Looking for the pressure that puts the lattice parameter a of CaSnO3 (R-3) at 5.4944 Å to within 0.0050 Å, using PBE+D3(BJ) calculations in SIESTA 5.4.2. The available settings are limited to 0, 3, 6, 9 and 12 GPa, and the answer must be sought among these.

At 0 GPa the first run comes out at 5.5748 Å.

The value so far is too high. Since pressure usually shortens the lattice parameters, the next run uses 3 GPa, which gives 5.5454 Å.

From a straight line through the two latest results, the target should be near 8.2 GPa. At 9 GPa, the closest option, the result is 5.4964 Å.

That matches 5.4944 Å within the tolerance. Search finished.